Given 9 sheets that contain tin, we look for one whose minimum direct gap equals 1.076 eV within 0.040 eV, calculating candidates one by one with PBE+D3(BJ) in GPAW. For each candidate, the mean nearest-neighbour distance from earlier calculations is:

```
candidate                    form  mean nearest-neighbour distance (Å)
HfSnSe4              single layer                                 2.69
Zr2PtSnS8                2 layers                                 2.47
SnS2        turned 180°, S over S                                 2.58
HfSn2Se2S4               2 layers                                 2.59
Sn2Se3S                  3 layers                                 2.66
Sn3PbO4              single layer                                 2.21
SnSe2                    4 layers                                 2.73
GeSnSe2S2                3 layers                                 2.52
CdSn5O6              single layer                                 2.18
```

Among sheets that contain tin, a larger mean nearest-neighbour distance mostly goes with a smaller minimum direct gap, according to earlier results. The search uses this rule.

We begin with SnSe2 and obtain 0.883 eV. The result is below target, so a smaller mean nearest-neighbour distance is called for. HfSnSe4 has 2.69 Å and comes out at 1.049 eV. The result meets the target of 1.076 eV, so this is the crystal that was looked for.